The task is to find the biaxial strain in the (10-10) plane at which the density of SiO2 (P6_222) reaches 2.34 g/cm³, within 0.01 g/cm³, using SevenNet-0 calculations in SevenNet. The available settings were limited to -1.2, 0, +1.2 and +2.4 %.

The search begins at +2.4 %, with a result of 2.32 g/cm³. The value so far is too low. Since stretching a crystal usually lowers its density, the next setting is 0 %, which gives 2.37 g/cm³. Linear estimation from the last two runs gives about +1.4 %. At +1.2 %, the closest setting available, the result is 2.35 g/cm³. With this value inside the tolerance, the search stops after three runs.